Among 12 crystals that contain copper, we are looking for one with a maximum zone-centre phonon frequency without LO shift of 628.57 cm⁻¹, within 20.00 cm⁻¹. We compute the maximum zone-centre phonon frequency without LO shift for one crystal after another, using MACE-MPA-0+D3(BJ) in MACE. The table below gives the mean atomic mass of each candidate, which we know in advance.

```
candidate          mean atomic mass (u)
CuAsBr4 (C2/m)                     76.3
AlGaCu2O4 (P-3m1)                  36.0
ScInCu2O4 (P2/m)                   43.9
Ti2AlCuO6 (R3)                     28.2
YAl2Cu3O6 (C2/m)                   35.8
GaInCu2O4 (P-3m1)                  47.0
ScIn3Cu4O8 (C2/m)                  48.2
NbCuO3 (R-3)                       40.9
CuSbPBr (P3m1)                     74.0
Mn2CuSbSe4 (Cm)                    76.4
LiCu7O4 (P2/m)                     43.0
GaCuSe2 (I-42d)                    72.8
```

Among crystals that contain copper, earlier results show that a higher mean atomic mass mostly comes with a lower maximum zone-centre phonon frequency without LO shift. This guides which candidate we try next.

Our first choice is GaInCu2O4, and we get 678.59 cm⁻¹.

Too high. ScIn3Cu4O8, whose mean atomic mass is 48.2 u, is higher in mean atomic mass and gives 643.18 cm⁻¹.

That matches the target of 628.57 cm⁻¹, and we can stop after two runs.